# Finding the biaxial strain in the (0001) plane that gives AlIn3O6 (R3) a chosen volume per atom

At what biaxial strain in the (0001) plane is the volume per atom of AlIn3O6 (R3) equal to 11.47 Å³, within 0.02 Å³? PBEsol calculations in VASP give the answer. Runs are possible only at the following settings: -1.6, -0.8, 0, +0.8 and +1.6 %.

A run at 0 % yields 11.57 Å³.
So far the result is too high. Because stretching a crystal usually gives it more volume, the search moves to −1.6 %, which gives 11.37 Å³.
A straight line through the two latest runs points to about −0.80 %. The run at −0.8 %, closest to it, gives 11.47 Å³.
That result is close enough to 11.47 Å³. The search stops after three runs.